Using PET-OMAD-S in UPET, we look for the biaxial strain in the (0001) plane that brings the volume per atom of AlPO4 (P6_3mc) to 17.532 Å³, with a tolerance of 0.050 Å³. The available settings are limited to -2.4, -1.2, 0, +1.2 and +2.4 %.

Our first try is at 0 %, which gives 17.788 Å³. Our current value is too high, and stretching a crystal usually gives it more volume. The search therefore moves to −2.4 %, which gives 17.314 Å³. Drawing a straight line through the last two results, we expect the target near −1.3 %. We take the closest available setting, −1.2 %, and get 17.552 Å³. The result falls within the tolerance, so the search is finished after three runs.